Which of 12 crystals of four elements has a longitudinal speed of sound of 8.28 km/s, within 0.10 km/s? The candidates are calculated one by one with SevenNet-0 in SevenNet 0.13.0. For each candidate, the mean nearest-neighbour distance has been obtained in earlier calculations. These values are as follows.

```
candidate	structure	mean nearest-neighbour distance (Å)
TiRuPb2O6	Fm-3m	2.149
TaInSi2O8	I-4m2	1.722
Zr4HfC2O3	R-3m	2.285
Cu4SiSnO8	C2/m	1.907
Sr2LiRuO6	I4/m	2.063
Al2InB3N6	P3m1	1.674
Sr2ZrTaO6	P4/mmm	2.215
YFeNi2Pt2	Amm2	2.549
Ti4NiPt3Ge4	P-43m	2.508
LiZnPO4	Pnma	1.709
ScGa2InO6	P3m1	2.037
Ba3NbSn2O9	P-3m1	2.256
```

For crystals of four elements, earlier results indicate that the longitudinal speed of sound is mostly lower where the mean nearest-neighbour distance is larger. The choice of the next candidate follows this.

Starting with Ti4NiPt3Ge4, the calculation gives a longitudinal speed of sound of 4.30 km/s.

With the value too low, Al2InB3N6 is chosen next for its smaller mean nearest-neighbour distance of 1.674 Å. Its result is 8.22 km/s.

The result matches the target of 8.28 km/s, so this is the crystal that was looked for.